### Finding the strain along [001] under uniaxial stress at which Al2SiO5 (P-1) reaches a target transverse strain

At which strain along [001] under uniaxial stress does the transverse strain of Al2SiO5 (P-1) reach -0.74 %, within 0.08 %? This section answers the question with SevenNet-0+D3(BJ) calculations in SevenNet. Calculations are available only at -3, -1.5, +1.5 and +3 %.

Beginning at +1.5 %, the calculation returns -0.37 %.

So far the value is too high. It is known that a crystal that is stretched in one direction usually shrinks across it. The next run accordingly used +3 % and obtained -0.73 %. The result is close enough to -0.74 % to lie within the tolerance, so the search stops here.